Which of 10 crystals of space group R-3m has a lattice thermal conductivity at 300 K of 21.4 W/(m K), within 0.7 W/(m K)? The lattice thermal conductivity at 300 K is calculated with r2SCAN in VASP 6.6.1, one candidate at a time. The mean atomic mass of each candidate is known in advance:

| candidate | mean atomic mass (u) |
|---|---|
| Mg2ZnCdO4 | 36.3 |
| Mg3Cd2O5 | 37.8 |
| Mg3ZnSi2O8 | 23.0 |
| CsYSe2 | 94.9 |
| MgZrN2 | 35.9 |
| Mg3Zn2O5 | 28.4 |
| CsScSe2 | 84.0 |
| Mg3ZnSn2O8 | 36.0 |
| MgO | 20.2 |
| CsLaSe2 | 107.4 |

Among crystals of space group R-3m, a higher mean atomic mass has mostly gone with a lower lattice thermal conductivity at 300 K in earlier results, and the search uses this as a guide.

Candidate 1, Mg3ZnSn2O8, yields 20.6 W/(m K).

Too low. Next is MgZrN2, whose mean atomic mass is lower at 35.9 u. Result: 16.2 W/(m K).

For MgZrN2, the rule of thumb fails: the result moved away from the target. The mean atomic mass alone does not settle the matter, so the search goes on. To bring the value up, MgO is chosen for its lower mean atomic mass of 20.2 u. It yields 21.1 W/(m K).

This value matches the target of 21.4 W/(m K) within the tolerance, so the search ends with this crystal.